The question is what pressure brings the minimum direct gap of LiNbO3 (R3c) to 3.468 eV, give or take 0.005 eV. It is settled by PBE calculations in SIESTA 5.4.2. The available settings are 0, 1.5, 3 and 6 GPa, and no others.

Starting at 0 GPa, the value comes out at 3.366 eV. Since the first run sat at the edge of the available settings and its value was too low, the remaining settings all lie on one side. Of these, 3 GPa is tried next and gives 3.414 eV. Drawing a straight line through the last two results puts the target near 6.4 GPa. At 6 GPa, the nearest available, the value is 3.466 eV. That is within the tolerance, so the search ends here.